## Screening crystals that contain strontium for a target mean nearest-neighbour distance

One of 14 crystals that contain strontium is wanted with a mean nearest-neighbour distance of 2.285 Å, within 0.020 Å. Candidates are calculated one at a time with SevenNet-l3i5, using SevenNet 0.13.0. The mean atomic mass of all candidates is already available and is shown below.

| candidate | structure | mean atomic mass (u) |
|---|---|---|
| Sr3Zr2NbO9 | P-3m1 | 45.48 |
| Sr4V3O10 | I4/mmm | 39.02 |
| SrMgTeO | Cmcm | 63.88 |
| BaSr2Ti3O9 | P-3m1 | 40.01 |
| SrAg4CS | P-6m2 | 80.45 |
| Sr3ZrTi2O9 | P4/mmm | 39.59 |
| SrNbAl2O6 | I-42m | 33.05 |
| SrTi2SnO6 | P4mm | 39.81 |
| SrTa2PbO6 | Fm-3m | 75.27 |
| Sr2Cu3Br2O4 | I4/mmm | 53.61 |
| Sr3Ir2O7 | Ccce | 63.27 |
| SrCdS2O8 | Amm2 | 32.68 |
| SrHfPb2O6 | Fm-3m | 77.65 |
| SrSi2 | I4_1/amd | 47.93 |

In earlier calculations on crystals that contain strontium, a higher mean atomic mass has mostly been accompanied by a larger mean nearest-neighbour distance, which gives the search a sensible direction.

1. The first candidate is SrTi2SnO6, and its mean nearest-neighbour distance comes out at 1.992 Å.
2. Since the value is below the target, the search moves to a crystal with a higher mean atomic mass, namely Sr3Ir2O7 (63.27 u), which gives 2.140 Å.
3. Being too low, the result points towards a higher mean atomic mass, so SrHfPb2O6 is tried next. Its mean atomic mass is 77.65 u, and it yields 2.295 Å.

That falls inside the tolerance, so this is the crystal the search set out to find.